# Biaxial strain in the (001) plane needed for a given density in KLaRuO4 (I4mm)

Search over biaxial strain in the (001) plane for KLaRuO4 (I4mm). Target density: 5.659 g/cm³ ± 0.020 g/cm³. Method revPBE, program unnamed. The available settings are 0, +1.5, +3 and +4.5 %, and no others can be run.

The first calculation, at 0 %, returns 5.775 g/cm³. Current result: too high. Because stretching a crystal usually lowers its density, +3 % is the setting to try next. The run gives 5.545 g/cm³.

Straight-line estimate: +1.5 %. Next run at +1.5 %, the nearest available, returns 5.656 g/cm³. Close enough to the target of 5.659 g/cm³. Search finished.

Runs so far, in the order they were carried out:

| strain (%) | density (g/cm³) |
|---|---|
| 0 | 5.775 |
| 3 | 5.545 |
| 1.5 | 5.656 |